Using PBEsol in GPAW, I calculate the work function of one candidate at a time, looking among 10 films with (010) faces that contain molybdenum for a value of 4.735 eV within 0.040 eV.

I start from the mean nearest-neighbour distances of the candidates, which earlier calculations provide:

```
candidate       crystal structure    film  mean nearest-neighbour distance (Å)
Mo2C(010)                    Pbcn   6.0 Å                                2.061
HfMoSi(010)                  Pnma   5.2 Å                                2.569
TiMo(010)                    Cmmm   9.2 Å                                2.645
NbMo(010)                    Cmmm   4.5 Å                                2.642
AlMo3(010)                   Immm   8.8 Å                                2.619
MoAsP(010)                 Cmc2_1   5.7 Å                                2.405
HfNb2MoC4(010)               C2/m   4.7 Å                                2.127
Ti3MoN2(010)                 Imm2   8.3 Å                                2.010
TiMoSi2(010)                P-6m2   8.8 Å                                2.504
TaMo(010)                    Cmmm  13.8 Å                                2.718
```

Guide for the choice: in earlier results for films with (010) faces that contain molybdenum, crystals with a larger mean nearest-neighbour distance have mostly had a larger work function.

I start with Ti3MoN2(010), which gives 3.646 eV. Below the target, so the next candidate should have a larger mean nearest-neighbour distance. TiMo(010), at 2.645 Å, gives 4.714 eV. This crystal meets the target, which ends the search after two runs.